At which strain along [001] under uniaxial stress does the mean nearest-neighbour distance of TiV2W3N6 (Imm2) reach 2.1257 Å, within 0.0006 Å? Calculations with MACE-MPA-0 in MACE 0.3.16 answer this. Calculations are available only at the following settings: -3, -1.5, 0, +1.5 and +3 %.

The search begins at 0 %, where the result is 2.1230 Å. The value so far is too low. Since stretching a crystal usually moves its atoms apart, the next setting should lie on the side this indicates, so we try +3 %. It gives 2.1284 Å. Taking the last two runs and joining them with a straight line, we expect the target at roughly +1.5 %. The closest available setting, +1.5 %, gives 2.1253 Å. That is close enough to 2.1257 Å, and the search stops after three runs.